**Crystals that contain gold: selection by density**

This section searches 15 crystals that contain gold for a crystal with a density of 16.27 g/cm³, allowing a deviation of 0.40 g/cm³. Calculations with CHGNet 0.3.0 in the chgnet package are carried out for one candidate after another. For all candidates, the mean atomic mass is available in advance, as shown below.

| candidate | structure | mean atomic mass (u) |
|---|---|---|
| Cs2AuPtF6 | Fm-3m | 77.19 |
| TaAu | P4/mmm | 188.96 |
| ZnAu | Pmma | 131.18 |
| CaLaAuSi3 | Amm2 | 76.70 |
| K2AuWF6 | Fm-3m | 57.30 |
| CuAu3 | Cu3Au type | 163.61 |
| TiAu | CsCl type | 122.42 |
| CoCu2AuSn4 | P3m1 | 107.23 |
| Al2Au | antifluorite | 83.64 |
| MgAu | CsCl type | 110.64 |
| ScAuSn | half-Heusler | 120.21 |
| CuAuSn2 | Pnnm | 124.48 |
| Au2BiAsO8 | C2 | 67.15 |
| TiAu2MoO6 | P4/mmm | 63.38 |
| AuPd | P4/mmm | 151.69 |

Earlier results for crystals that contain gold indicate that the mean atomic mass and the density mostly rise together. Candidates with a higher mean atomic mass are therefore expected to have a higher density.

The search begins with K2AuWF6, and the calculation gives 4.13 g/cm³. Since the result is below the target, a crystal with a higher mean atomic mass is chosen next. This is CuAu3, whose mean atomic mass is 163.61 u, and its result is 16.32 g/cm³. This crystal meets the target of 16.27 g/cm³ within the tolerance, and the search ends after two runs.